Calculations with HSE06 in the unnamed code were performed for one candidate at a time, in order to identify among 9 crystals of two elements one whose band gap is 6.0 eV, within 0.2 eV. The crystal structures had previously been relaxed with PBEsol. The following table gives the known mean atomic mass of every candidate.

```
candidate   structure  mean atomic mass (u)
Al2O3             R3m                  20.4
Si3N4            P31c                  20.0
Si3Ge2           R-3m                  45.9
SiC              P3m1                  20.0
ZrN         rock salt                  52.6
HgS          P6_3/mmc                 116.3
Cu5Sn              C2                  72.7
Al3Ni5           Cmmm                  46.8
Co3Rh      Cu3Au type                  69.9
```

The selection was guided by earlier results for crystals of two elements, in which a higher mean atomic mass is mostly accompanied by a smaller band gap.

The first candidate is Cu5Sn, whose band gap was calculated as 0.0 eV. This result is too low, so a candidate with a lower mean atomic mass was taken next: Si3N4, with a mean atomic mass of 20.0 u. It gave 6.1 eV. With this, the sought crystal was found after two runs in total.